We want to know at which shear strain between [1-100] and [0001] the minimum direct gap of Ga3As2P (P3m1) comes to 0.709 eV, give or take 0.004 eV. The calculations were done with PBEsol in VASP 6.6.1. I should say that runs are possible at 0, +1.12, +2.25 and +3.38 % and at nothing in between.

I started at 0 %, which gave 0.754 eV. The first run was at one end of the available settings, and its result came out too high. That leaves only the settings on one side, so the next run used +2.25 %, which gives 0.707 eV. That meets the target within the tolerance, so there was no need to go further. In all, the search used two runs.